# The minimum direct gap of crystals of space group C2/m and a search for a target value

We search 11 crystals of space group C2/m for one with a minimum direct gap of 2.83 eV. A deviation of up to 0.10 eV is accepted. Each candidate is calculated in turn with PBE in SIESTA. For each candidate, earlier calculations provide the mean nearest-neighbour distance. The table collects these values.

```
candidate,mean nearest-neighbour distance (Å)
Al2Ga2SiO8,1.8391
Ca2TiPtO6,2.0702
Ca2ZrPtO6,2.1243
MgSiO3,1.7200
Hf2GeSnO8,2.0632
Ca2HfPtO6,2.1198
CdBiS2Br,2.6800
MgV2O6,1.7538
Cu7AgO4,1.8913
TiO2,1.8655
HfSiO4,1.8407
```

Within crystals of space group C2/m, crystals with a larger mean nearest-neighbour distance mostly show a smaller minimum direct gap. This comes from earlier results. It guides which candidate we try.

The first candidate is MgSiO3. Its minimum direct gap comes out at 4.29 eV.

The value is too high. We therefore choose a crystal with a larger mean nearest-neighbour distance. That crystal is Hf2GeSnO8, with 2.0632 Å. It gives 1.61 eV.

By a straight line through the last two results, the target lies near a mean nearest-neighbour distance of 1.9070 Å. We take Cu7AgO4, whose mean nearest-neighbour distance of 1.8913 Å is closest among those left. It gives 0.53 eV.

With Cu7AgO4, the value moved the wrong way. The rule of thumb does not hold here. The mean nearest-neighbour distance alone does not decide the result. We continue. Since the result is too low, the next candidate has a smaller mean nearest-neighbour distance. It is Al2Ga2SiO8, whose mean nearest-neighbour distance is 1.8391 Å. The calculation gives 3.11 eV.

This is above the target. A larger mean nearest-neighbour distance should help. TiO2 has a mean nearest-neighbour distance of 1.8655 Å, and its result is 2.90 eV.

The value meets the target of 2.83 eV. The search ends with this crystal.